Among 10 films that contain palladium, we look for one whose maximum atomic spin moment is 1.806 μB, give or take 0.100 μB, using PBE in SIESTA 5.4.2 to calculate one candidate after another. The atomic positions and cell shapes were taken from PBEsol relaxations done beforehand. The following table lists the density of states near the Fermi level of the candidates, known from earlier calculations.

| candidate | crystal structure | film | DOS within 0.2 eV of the Fermi level (states/eV per atom) |
|---|---|---|---|
| NiCuPd2(110) | – | 8 Å, Cu at the surface | 1.4 |
| Fe3Ni5Pd2B10(010) | – | 7 Å, Pd at the surface | 0.4 |
| MnCrNiPd(110) | – | 8 Å, Cr at the surface | 1.1 |
| Mn2Ni3Pd(100) | – | 8 Å, Mn at the surface | 0.9 |
| InNi3Pd(100) | – | 7 Å, In at the surface | 1.4 |
| Fe2CoPd(110) | P4/mmm | 5.7 Å | 0.6 |
| Mn3AuPd2(010) | Cmmm | 6.0 Å | 0.6 |
| Ni3Pd2(001) | – | 9 Å, Pd at the surface | 1.5 |
| CoNiPd2(110) | – | 8 Å, Co at the surface | 1.6 |
| Co2NiPd(110) | Pmmm | 8.3 Å | 1.2 |

A pattern from earlier results for films that contain palladium helps here: those whose density of states near the Fermi level is higher mostly have a maximum atomic spin moment that is smaller.

We begin with Mn3AuPd2(010). Its maximum atomic spin moment comes out as 4.312 μB. The value is above the target, so the next choice is NiCuPd2(110), with a higher density of states near the Fermi level of 1.4 states/eV per atom, and it gives 0.799 μB. A linear estimate from the last two results points to a density of states near the Fermi level near 1.2 states/eV per atom. The closest remaining candidate is Co2NiPd(110), with 1.2 states/eV per atom, and its result is 1.866 μB. This crystal meets the target, and the search stops here.